At what strain along [001] under uniaxial stress does the volume per atom of PdPb2 (I4/mcm) equal 24.354 Å³ to within 0.020 Å³? This is determined by PET-OMat-S calculations in UPET 0.3.1. The set of permitted settings is restricted to -3, -1.5, 0, +1.5 and +3 %.

Starting at 0 %, the result is 24.497 Å³. It is known that stretching a crystal usually gives it more volume. With the present value too high, the next run uses −1.5 % and gives 24.408 Å³. A straight line through the last two runs reaches the target at about −2.4 %. The nearest available setting is −3 %, which gives 24.355 Å³. The result, 24.355 Å³ at −3 %, lies within the tolerance. The search ends after three runs.